Sought: the strain along [110] under uniaxial stress that gives MgHg2Te3 (I-4m2) a volume per atom of 34.184 Å³ ± 0.007 Å³. Method: PBEsol. Program: VASP 6.6.1. Calculations are available only at -2.4, -1.6, -0.8 and 0 %.

At -1.6 %, the calculation yields 34.088 Å³.

It is known that stretching a crystal usually gives it more volume. As the value so far is too low, the search continued with 0 %. The result was 34.184 Å³.

This is within the tolerance of the target, and the search ends.